We want the strain along [100] under uniaxial stress at which Li5AgSO2 (P4/mmm) has a minimum direct gap of 2.94 eV, give or take 0.01 eV. The runs below use r2SCAN in VASP 6.6.1. The crystal structures were relaxed beforehand with PBEsol, not with the method used for these values. The choice is limited to -1.5, -0.75, 0, +0.75 and +1.5 %, so any answer has to be one of those.

At 0 % the result is 2.91 eV. Too low, but a single run doesn't show the trend. A second run at +0.75 % gives 2.87 eV. Drawing a straight line through the last two points puts the target near -0.56 %. The closest setting I can use is -0.75 %, and it gives 2.92 eV. A linear estimate from the last two runs says about -1.35 %. So the next run is at -1.5 %, the nearest available, giving 2.94 eV. That is within the tolerance, so the search stops here.